Calculations with PET-OMat-S, performed in UPET 0.3.1, are used to locate the biaxial strain in the (001) plane at which ScTaFe3Pt3 (P-4m2) has a density of 13.988 g/cm³, within 0.020 g/cm³. Within this study, a crystal can be computed at -1, 0, +1 and +2 % only.

Starting at 0 % gives a value of 13.832 g/cm³. It is well established that stretching a crystal usually lowers its density. As the current result was too low, the setting −1 % was the sensible next choice, and it returned 13.975 g/cm³. The result falls within the tolerance, which concludes the search.